This section looks for an ionisation energy of 6.07 eV, within 0.10 eV, among 13 films that contain cadmium. We compute the ionisation energy of each candidate separately, with r2SCAN in GPAW 26.7.0.

The band gap of each candidate is known from earlier calculations. The values are listed below.

```
candidate          crystal structure    film  band gap (eV)
ZnCdTe2(100)                  Pmn2_1   4.5 Å           2.84
CdF2(111)                   fluorite  15.6 Å           3.89
Cd5HgS6(010)                      Cm  18.9 Å           1.48
Cd2HgTe2Se(11-20)               P3m1   9.0 Å           1.36
MgCdTe2(11-20)                   R3m   6.9 Å           2.34
CdO(110)                 zinc blende   7.2 Å           0.84
CdPbTeSe(11-20)                  R3m   8.5 Å           1.31
CdZnS2(11-20)                    R3m   5.9 Å           2.44
KCdSb(100)                    P4/nmm  14.4 Å           0.67
Cd5SeS4(100)                    Imm2   8.3 Å           1.99
BaCd2P2(10-11)                 P-3m1  10.3 Å           1.35
CdS(110)                 zinc blende  12.4 Å           1.88
CdTiO3(10-11)                    R-3  17.4 Å           3.17
```

In earlier results for films that contain cadmium, the band gap and the ionisation energy mostly rise together. A larger band gap thus points to a higher ionisation energy. This guides the choice. The search begins with Cd2HgTe2Se(11-20), which gives an ionisation energy of 5.55 eV. Since the result is too low, CdS(110) comes next. Its band gap of 1.88 eV is larger. The calculation gives 6.25 eV. Since the result is too high, Cd5HgS6(010) comes next. Its band gap of 1.48 eV is smaller. The calculation gives 6.10 eV. This is the crystal that was looked for. The search took three runs.